**Finding the biaxial strain in the (001) plane at which V6PtSi (Pm-3) reaches a target maximum zone-centre phonon frequency without LO shift**

I looked for the biaxial strain in the (001) plane that brings the maximum zone-centre phonon frequency without LO shift of V6PtSi (Pm-3) to 343.09 cm⁻¹, within 2.00 cm⁻¹, using PET-OMat-S in UPET and trying one setting after another. Runs are possible only at -2.25, -1.5, -0.75 and 0 %, so that is the set of settings to choose from.

My starting point was 0 %, and the result there was 320.99 cm⁻¹. Because the run at the end of the range already gave too low a value, the remaining candidates all lay on one side of it. Of those, -0.75 % was next, and it gave 332.24 cm⁻¹. On a straight line through the previous two points the target falls at about -1.47 %. Taking the nearest setting, -1.5 %, gave 344.08 cm⁻¹. Since this lies within the tolerance, the search was complete after three runs.